Screening crystals of three elements for a target longitudinal speed of sound

The question was which of these 13 crystals of three elements has a longitudinal speed of sound of 3.14 km/s, give or take 0.20 km/s. I ran the candidates one by one with r2SCAN+D3(BJ) in the unnamed plane-wave code.

Here is the volume per atom of each candidate from earlier calculations.

| candidate | structure | volume per atom (Å³) |
|---|---|---|
| Sc2ZnO4 | spinel | 11.75 |
| NaNbO3 | R-3 | 12.59 |
| ScGaN2 | P3m1 | 12.75 |
| Na6CdBr8 | Fm-3m | 26.91 |
| MgGeN2 | P3m1 | 11.79 |
| LiMgBi | half-Heusler | 22.25 |
| Sc4C3N | Pm-3m | 12.28 |
| PdTeSe | P3m1 | 21.86 |
| GaInSb2 | P-4m2 | 31.44 |
| Zn3TeS2 | I-4m2 | 21.98 |
| Sc2CN | P4/mmm | 11.92 |
| La2ReO5 | P4/n | 14.54 |
| MgGeO3 | R-3 | 9.60 |

Earlier results help here. For crystals of three elements, those with a larger volume per atom mostly show a lower longitudinal speed of sound. So the volume per atom guides the search.

First up was MgGeO3. The result was 8.24 km/s.

Too high. Next was Na6CdBr8, with a larger volume per atom of 26.91 Å³. The result was 3.22 km/s.

This one fits, so I stopped here.